For SiGe2SnO8 (Imm2), find the pressure that gives a band gap of 2.99 eV, to within 0.03 eV. You compute each setting with r2SCAN in VASP. For this task, you pick your runs from 0, 4, 8 and 12 GPa and from nothing else.

The first run, at 12 GPa, gives 3.15 eV.
The first value is too high, and the setting behind it already lies at the edge of the range. The remaining candidates all lie on one side, and 4 GPa comes next. It yields 2.79 eV.
A linear estimate from the last two runs points to about 8.4 GPa. You take the closest setting, 8 GPa, and get 2.97 eV.
This lies within the tolerance, so the search stops.